This search asks which of 10 crystals that contain tellurium has a basal-plane Drude plasma energy of 6.1 eV, within 0.1 eV. We calculate the basal-plane Drude plasma energy with PBE+D3(BJ) in VASP 6.6.1, one candidate at a time.

From earlier calculations, the Fermi velocity of every candidate is known:

| candidate | structure | mean Fermi velocity (×10⁵ m/s) |
|---|---|---|
| PdTe2 | CdI2 type | 6.8 |
| RhTe2 | CdI2 type | 6.6 |
| HfTeS | P3m1 | 3.9 |
| TaTe2 | R3m | 2.7 |
| ZrTe2 | CdI2 type | 5.4 |
| TaTe2 | R-3m | 5.0 |
| IrTe2 | CdI2 type | 6.1 |
| ZrTeSe | P3m1 | 4.2 |
| PdTeSe | P3m1 | 6.3 |
| TiTe2 | CdI2 type | 4.6 |

For crystals that contain tellurium, earlier results link a higher Fermi velocity to a higher basal-plane Drude plasma energy in most cases, and the choice of the next candidate follows this trend.

TaTe2 (R-3m) comes first and gives a basal-plane Drude plasma energy of 4.8 eV. To raise the value, the next candidate is PdTeSe, with a higher Fermi velocity of 6.3 ×10⁵ m/s. It gives 5.7 eV. Too low, so we choose RhTe2, whose Fermi velocity is higher at 6.6 ×10⁵ m/s. Its result is 6.1 eV. With this result inside the tolerance, the search is complete.